This entry records the search for a crystal, among 13 films that contain gallium, with an ionisation energy of 5.8 eV, within 0.1 eV. The ionisation energy is calculated with PBEsol in GPAW, one candidate at a time. Relaxation of the crystal structures had been carried out beforehand with PBE. For each candidate, the band gap is available from earlier work and appears in the table below.

| candidate | crystal structure | film | band gap (eV) |
|---|---|---|---|
| GaInSbAs(11-20) | P3m1 | 4.4 Å | 1.599 |
| Al6Ga4As5P5(100) | – | 8 Å, P at the surface | 1.200 |
| GaAl3N4(11-20) | P3m1 | 6.3 Å | 2.448 |
| Al4GaP5(100) | I-4 | 8.7 Å | 0.681 |
| AlGa2SbP2(100) | I-4m2 | 4.1 Å | 0.933 |
| GaInP2(11-20) | P3m1 | 6.1 Å | 1.088 |
| GaSb(110) | zinc blende | 8.8 Å | 0.581 |
| Al10Ga5As9P6(100) | – | 10 Å, P at the surface | 0.788 |
| AlGaAsN(11-20) | R3m | 5.4 Å | 0.251 |
| AlGa3AsP3(010) | Cm | 9.8 Å | 0.955 |
| AlGaInP3(010) | Imm2 | 6.0 Å | 0.430 |
| GaPSe4(100) | I-4 | 12.0 Å | 1.275 |
| AlGa2InP4(010) | Cm | 7.9 Å | 1.693 |

In earlier results for films that contain gallium, those with a larger band gap have, for the most part, a higher ionisation energy. The selection of candidates takes this into account.

AlGa3AsP3(010) is taken as the starting candidate, and its ionisation energy is found to be 5.3 eV. With the value too low, AlGa2InP4(010) is chosen next for its larger band gap of 1.693 eV. The calculation returns 5.6 eV. The straight line defined by the last two results meets the target at a band gap of approximately 2.185 eV. The next calculation is therefore for GaAl3N4(11-20), whose band gap of 2.448 eV is the closest available, and it gives 5.9 eV. The deviation from the target is within the tolerance, which identifies this crystal as the one sought.